The target is a lattice parameter b of 12.992 Å for Ta2O5 (Pmmn), with a tolerance of 0.010 Å. The setting varied is share of Ta replaced by Al. Each run is a PBEsol calculation in the unnamed code. No setting other than 0, 6.25, 12.5 and 25 % is open for a run.

The search starts at 12.5 %. The result there is 12.848 Å. The result is too low. With only one point, the direction is unknown. A second run at 6.25 % gives 12.935 Å.

The next setting comes from a straight line through the last two runs, which gives about 2.2 %. The nearest available choice is 0 %. The run there gives 12.993 Å. The search ends here, after three runs. The result is within the tolerance.